Here is the search for an ionisation energy of 5.891 eV, within 0.040 eV, among 12 films that contain phosphorus. Each candidate was calculated in turn with r2SCAN in VASP. These calculations start from structures that had already been relaxed with PBE.

Here is the band gap for each candidate, taken from earlier calculations:

```
candidate          crystal structure    film  band gap (eV)
AlGa2In2P5(11-20)                R3m   4.0 Å           2.24
GaIn2SbP2(11-20)                P3m1   6.4 Å           0.72
B2SbP(11-20)                    P3m1   3.5 Å           0.99
Ga5As3P2(11-20)                  R3m   6.0 Å           0.63
AlIn2P3(10-10)                 P-3m1   6.6 Å           0.31
Al2InP3(100)                  Cmc2_1  17.9 Å           2.02
In3SbAsP(100)                   Imm2  11.1 Å           0.70
AlInP2(11-20)                    R3m   8.1 Å           1.79
InP(110)                 zinc blende   8.4 Å           1.55
Ga2In3P5(100)                  I-4m2   6.1 Å           0.72
AlIn4As4P(11-20)                 R3m   6.4 Å           0.81
AlInAsP(11-20)                   R3m  10.3 Å           1.20
```

The guide here was a trend from earlier results for films that contain phosphorus, in which a larger band gap mostly comes with a higher ionisation energy.

Starting with In3SbAsP(100), I got an ionisation energy of 4.876 eV. Too low, so I picked AlGa2In2P5(11-20), whose band gap of 2.24 eV is larger. Its result was 5.875 eV. Since this is within the tolerance, this crystal is the answer, found after two runs.